Finding the share of C replaced by Si that gives Nb2CN (Amm2) the right volume per atom

To settle which share of C replaced by Si yields a volume per atom of 13.7 Å³ for Nb2CN (Amm2), within 0.1 Å³, a series of PET-MAD-S 1.6 calculations was run in UPET. Because runs can only be performed at 0, 33.3, 66.7 and 100 %, the question comes down to choosing among these settings.

To begin with, a run at 66.7 % gives 13.0 Å³.

This result is below the target, and one run alone cannot show which way the setting should move, so the next run is made at 0 %, giving 11.2 Å³.

A linear estimate from the last two runs points to roughly 93 %, so the next run uses the nearest available setting, 100 %, and yields 13.6 Å³.

This result is close enough to the target of 13.7 Å³, and the search stops.